Which of these 10 crystals that contain hafnium has a mean nearest-neighbour distance of 2.31 Å, to within 0.02 Å? To find out, we calculate the mean nearest-neighbour distance for one candidate at a time, using r2SCAN in the unnamed plane-wave code. For each candidate, the mean atomic mass is already available. The table below lists it.

<table>
<tr><th>candidate</th><th>mean atomic mass (u)</th></tr>
<tr><td>HfSn3O8 (P2)</td><td>55.2</td></tr>
<tr><td>HfWO5 (Amm2)</td><td>63.2</td></tr>
<tr><td>HfTaCN (P3m1)</td><td>96.4</td></tr>
<tr><td>Zr3Hf (Cu3Au type)</td><td>113.0</td></tr>
<tr><td>Hf3TiN4 (P4/mmm)</td><td>79.9</td></tr>
<tr><td>HfTaC2 (P-3m1)</td><td>95.9</td></tr>
<tr><td>HfO2 (P4_2/mnm)</td><td>70.2</td></tr>
<tr><td>Zr2Hf2O (P4/mmm)</td><td>111.1</td></tr>
<tr><td>Hf2SiGeO8 (I-4m2)</td><td>48.8</td></tr>
<tr><td>HfWMoC2 (R3m)</td><td>96.5</td></tr>
</table>

Earlier calculations on crystals that contain hafnium show a trend that guides our choice: crystals of this kind with a higher mean atomic mass mostly have a larger mean nearest-neighbour distance.

Our first choice is HfO2, and the calculation gives 2.09 Å. Too low. So the next pick has a higher mean atomic mass. Hf3TiN4, with 79.9 u, gives 2.19 Å. The last two results define a straight line, and that line meets the target at a mean atomic mass of about 91.5 u. Of the remaining candidates, HfTaC2, with 95.9 u, is the best match. It gives 2.30 Å. This lies close enough to 2.31 Å, so the search ends with this crystal after three runs.